Screening crystals of space group Pm-3m for a set longitudinal speed of sound

Among 11 crystals of space group Pm-3m, we search for one with a longitudinal speed of sound of 3.3 km/s, within 0.2 km/s, calculating each candidate in turn with WC in SIESTA.

Earlier calculations already give the volume per atom of each candidate, listed below.

```
candidate  volume per atom (Å³)
MgSn3Se4                   25.8
Sr3PbO4                    17.0
Pb4Se3S                    28.4
Mg8SiGe3                   21.7
Mg3SnSe4                   22.7
SrPb3O4                    17.4
Li8Se3S                    17.4
SnPb3Te4                   33.3
Mg8Si3Ge                   21.5
Li8SeS3                    16.2
Ti3NbN4                     9.8
```

Earlier data on crystals of space group Pm-3m suggest that the volume per atom and the longitudinal speed of sound move apart: a larger volume per atom mostly comes with a lower longitudinal speed of sound. The choice of candidates follows this.

We begin with Sr3PbO4, which gives 5.2 km/s. Since the value lies above the target, we choose Mg3SnSe4 for its larger volume per atom, 22.7 Å³. Its result is 4.9 km/s. Too high. We turn to Pb4Se3S, whose volume per atom is larger at 28.4 Å³, and obtain 3.5 km/s. The result meets the target of 3.3 km/s, so this crystal is the answer.